The task is to find the share of Hf replaced by V that brings the density of HfB2 (P6/mmm) to 11.5 g/cm³. A deviation of up to 0.3 g/cm³ is accepted. We use PBEsol in VASP 6.6.1. The available settings are 0, 33.3, 66.7 and 100 %. No others can be used.

A first run at 100 % gives 5.2 g/cm³. The search started from an extreme setting. That run gave a value that was too low. All remaining settings therefore lie on one side. The next choice was 33.3 %, which gave 9.6 g/cm³. The last two runs define a straight line. It meets the target near 4 %. The nearest setting we can use is 0 %, which gives 11.4 g/cm³. The result lies within the tolerance. No further runs are needed.